Finding a suitable Debye temperature among crystals that contain antimony

Using r2SCAN+D3(BJ)-ATM in the unnamed code, we calculate the Debye temperature of 12 crystals that contain antimony one at a time until one reaches 247.56 K, within 6.00 K.

For every candidate, the mean atomic mass is known in advance and is given in the following table.

```
candidate,structure,mean atomic mass (u)
In2SbP,P-4m2,96
Al2SbAs,P3m1,63
In4SbN3,P-43m,78
InSb,zinc blende,118
Al2InSbP2,P3m1,59
Ga2SbAs,P3m1,84
Ba2AlSbO6,P4/mmm,52
In4SbAs3,P-43m,101
In4SbAsP2,Pmm2,90
Al3Sb2As,P3m1,67
In4SbP3,P-43m,84
In4Bi3Sb,P-43m,151
```

For crystals that contain antimony, earlier results indicate that the Debye temperature is mostly lower where the mean atomic mass is higher. This relation helps in choosing which candidate to try.

The first candidate is Ba2AlSbO6, and its Debye temperature comes out as 576.42 K. This is too high, so a crystal with a higher mean atomic mass is chosen next: In4Bi3Sb, with a mean atomic mass of 151 u. It gives 158.60 K. This is too low, so a crystal with a lower mean atomic mass is chosen next: In4SbAs3, with a mean atomic mass of 101 u. It gives 229.93 K. Fitting a straight line to the last two results places the target at a mean atomic mass of about 89 u. Among those left, In4SbAsP2 with 90 u comes closest, and the calculation returns 257.11 K. Drawing a straight line through the two most recent results, the target corresponds to a mean atomic mass of roughly 94 u. Of the candidates left, In2SbP (96 u) is nearest, and its result is 240.86 K. The search can be summarised briefly. Its guiding rule and the values found so far indicate a mean atomic mass between 90 u and 96 u for the wanted crystal. No candidate left to try has a value in that window, and so the search concludes without a result. Across the five runs, the value nearest the mark was 240.86 K, obtained for In2SbP.